## Search for the share of Sc replaced by Ga at which Sc3AlO6 (R3) reaches a given mean nearest-neighbour distance

Task: find the share of Sc replaced by Ga at which the mean nearest-neighbour distance of Sc3AlO6 (R3) reaches 1.9324 Å, within 0.0030 Å. Each run calculates the mean nearest-neighbour distance with PBE in ABINIT. The available settings are 0, 33.3, 66.7 and 100 %. Runs at other settings are not possible.

At 100 %, the first calculation gives 1.9254 Å. The first run was made at an end of the range, and its value falls short of the target. This leaves settings on one side only, and 33.3 %, run next, gives 1.9524 Å. The target lies between the results at 33.3 % and 100 %, so the next run is at 66.7 %, between them. It gives 1.9426 Å. The results for 66.7 % and 100 % bracket 1.9324 Å, and no setting lies between them. Both miss the tolerance. 100 % is the closer, at 1.9254 Å. A straight line through the two results crosses the target at about 86 %.

The following table gives every run in order of execution.

| share replaced (%) | mean nearest-neighbour distance (Å) |
|---|---|
| 100 | 1.9254 |
| 33.3 | 1.9524 |
| 66.7 | 1.9426 |